## Point defects in crystals that contain sulfur: looking for a given change in volume per atom

Using HSE06 in the unnamed code, we calculate the change in volume per atom of candidates from a set of 8 point defects in crystals that contain sulfur, one at a time, until one lies within 0.09 % of 0.93 %.

Here are the distances to the site's neighbours of the candidates, all from earlier calculations.

```json
[
  {"candidate": "GeS2", "crystal structure": "I-42d", "defect": "Se-doped, cell of 48 atoms", "mean distance to neighbours (Å)": 2.3500},
  {"candidate": "MgCd5S6", "crystal structure": "P3m1", "defect": "Se-doped, cell of 36 atoms", "mean distance to neighbours (Å)": 2.6352},
  {"candidate": "BaLaAlS4", "crystal structure": "P2_1/m", "defect": "Si-doped, cell of 28 atoms", "mean distance to neighbours (Å)": 2.1179},
  {"candidate": "Pb7Se2S5", "crystal structure": "P-1", "defect": "Al-doped, cell of 28 atoms", "mean distance to neighbours (Å)": 2.7619},
  {"candidate": "AlAgS2", "crystal structure": "P3m1", "defect": "5.56% Se", "mean distance to neighbours (Å)": 2.4870},
  {"candidate": "CdS", "crystal structure": "wurtzite", "defect": "Sn-doped, cell of 48 atoms", "mean distance to neighbours (Å)": 2.7593},
  {"candidate": "CuSbS2", "crystal structure": "Pnma", "defect": "6.25% I", "mean distance to neighbours (Å)": 2.6377},
  {"candidate": "AgSbS", "crystal structure": "Pnma", "defect": "O-doped, cell of 24 atoms", "mean distance to neighbours (Å)": 2.2994}
]
```

We can use a trend from earlier results here. For point defects in crystals that contain sulfur, those with a larger distance to the site's neighbours mostly also have a larger change in volume per atom. The first candidate is CuSbS2 with 6.25% I, and its change in volume per atom comes out as 4.19 %. That is too high, so we move to a crystal with a smaller distance to the site's neighbours: Se-doped GeS2, at 2.3500 Å. It gives 0.53 %. Since the result is too low, the next candidate should have a larger distance to the site's neighbours. We take AlAgS2 with 5.56% Se (2.4870 Å) and get 0.93 %. This is the crystal we were looking for, so the search stops here.